One candidate at a time, PBE calculations in Quantum ESPRESSO give the density of states near the Fermi level of 10 films that contain zirconium, until one reaches 0.748 states/eV per atom within 0.030 states/eV per atom. The following table lists the mean nearest-neighbour distance for each candidate, taken from earlier calculations.

\begin{tabular}{lrrr}
\hline
candidate & crystal structure & film & mean nearest-neighbour distance (Å) \\
\hline
ZrHfCo4Si4(010) & C2/m & 7.5 Å & 2.339 \\
Zr4TiC5(100) & C2/m & 19.0 Å & 2.227 \\
ZrHf2CN2(10-10) & P-3m1 & 11.3 Å & 2.180 \\
Zr3MoN4(11-20) & P-6m2 & 7.8 Å & 2.136 \\
Zr4CN3(11-20) & R-3m & 6.5 Å & 2.169 \\
Zr3Hf(10-11) & – & 10 Å, Hf at the surface & 3.059 \\
ZrTiSi2(100) & Pmn2\_1 & 3.7 Å & 2.522 \\
ZrHf2C3(001) & Immm & 5.0 Å & 2.281 \\
Zr2Cd3Ir3(111) & – & 9 Å, Cd at the surface & 2.687 \\
Zr3Ti2N5(100) & C2/m & 7.1 Å & 2.084 \\
\hline
\end{tabular}

In films that contain zirconium, the density of states near the Fermi level is mostly higher when the mean nearest-neighbour distance is larger, as earlier results show. The search uses this trend to pick candidates.

The first candidate is Zr3Ti2N5(100), with a density of states near the Fermi level of 0.491 states/eV per atom. Too low. The next candidate, ZrHf2C3(001), has a larger mean nearest-neighbour distance of 2.281 Å and gives 0.533 states/eV per atom. With the value too low, ZrTiSi2(100) follows, with a larger mean nearest-neighbour distance of 2.522 Å. It yields 0.741 states/eV per atom. The value meets the target 0.748 states/eV per atom within the tolerance, so this crystal is the result of the search.